**The energy above the bulk of sheets that contain iodine: a screening for a target value**

The question is which of 10 sheets that contain iodine has an energy above the bulk of 0.199 J/m², to within 0.020 J/m². Candidates are calculated one after the other with PBE+D3(BJ) in the unnamed code. Previous calculations have determined the mean nearest-neighbour distance of all candidates. The table gives these results.

```
candidate,form,mean nearest-neighbour distance (Å)
Ni2CuI6,2 layers,2.6939
LaBiI2O2,2 layers,2.7247
CaCdI4,4 layers,3.0373
LaYI2O2,2 layers,2.6453
Hg3AsSe3SI,2 layers,2.5247
CrI3,2 layers,2.7117
Bi2I5Br,2 layers,3.0218
KYI2F2,2 layers,2.6372
Y2GeI2,3 layers,2.9785
AlPd5I2,2 layers,2.6957
```

For sheets that contain iodine, the energy above the bulk has mostly decreased as the mean nearest-neighbour distance increased in earlier results. The choice of the next candidate follows this pattern.

The calculation begins with KYI2F2 and yields 0.801 J/m².

Too high a value calls for a larger mean nearest-neighbour distance. The candidate CaCdI4, with 3.0373 Å, is calculated next and gives 0.216 J/m².

This crystal is therefore the one sought, and the search ends.